Target: a volume per atom of 12.87 Å³ for MgZn2CdO4 (P3m1), within 0.01 Å³. I vary the strain along [1-100] under uniaxial stress and calculate with PBEsol, using VASP. The available settings are -3, -2, -1 and 0 %, and nothing in between.

The first run, at −1 %, gives 12.84 Å³. So far the result is too low. I know that stretching a crystal usually gives it more volume. That points to 0 %, and there I got 12.87 Å³. That is within the tolerance, so I stop here.